For ScGa2InO6 (R3), we search for the biaxial strain in the (0001) plane that gives a minimum direct gap of 2.55 eV, within 0.03 eV, using PBEsol as implemented in VASP 6.6.1. We compute this quantity only at 0, +0.8, +1.6 and +2.4 %.

We start at 0 % and obtain 2.97 eV. The search starts at one end of the range, where the value turns out too high. The remaining settings all lie on one side, and the run with +0.8 % returns 2.81 eV. A straight line through the last two runs reaches the target at about +2.10 %. The nearest available setting, +2.4 %, gives 2.49 eV. Since the results at +0.8 % and +2.4 % bracket the target, we choose +1.6 %, between them, and obtain 2.65 eV. The search ends without a match. Setting +2.4 % gives the closest result, 2.49 eV, while the target of 2.55 eV falls between the values for +1.6 % and +2.4 %. Interpolating linearly, we estimate that the target corresponds to about +2.10 %.